Going through crystals of three elements to match a maximum zone-centre phonon frequency without LO shift

The goal is to find, among 9 crystals of three elements, one with a maximum zone-centre phonon frequency without LO shift of 320.05 cm⁻¹ to within 10.00 cm⁻¹. We compute the maximum zone-centre phonon frequency without LO shift candidate by candidate, using PET-OMat-S+D3(BJ) in UPET. Here is the volume per atom for every candidate, taken from earlier calculations:

| candidate | volume per atom (Å³) |
|---|---|
| CsZnP (P-6m2) | 27.9 |
| CaCdI4 (P2/m) | 37.4 |
| GaAuBr4 (C2/m) | 28.8 |
| In3AsP2 (P3m1) | 26.5 |
| WMoSi4 (P2) | 13.1 |
| TaAsBr8 (P2/m) | 29.8 |
| CdPbI4 (P3m1) | 38.4 |
| ScInN2 (C2/m) | 12.0 |
| HgPb3Se4 (Pm) | 33.8 |

Going by earlier results for crystals of three elements, those whose volume per atom is larger mostly have a maximum zone-centre phonon frequency without LO shift that is lower. That steers the next pick.

First up is ScInN2, at 591.45 cm⁻¹.

The value is too high. A crystal with a larger volume per atom is taken next, TaAsBr8 (29.8 Å³), and gives 248.85 cm⁻¹.

Drawing a straight line through these two points, the target falls near a volume per atom of 26.1 Å³. Closest among the remaining crystals is In3AsP2 (26.5 Å³), which gives 320.82 cm⁻¹.

This is the crystal that meets 320.05 cm⁻¹, and we stop.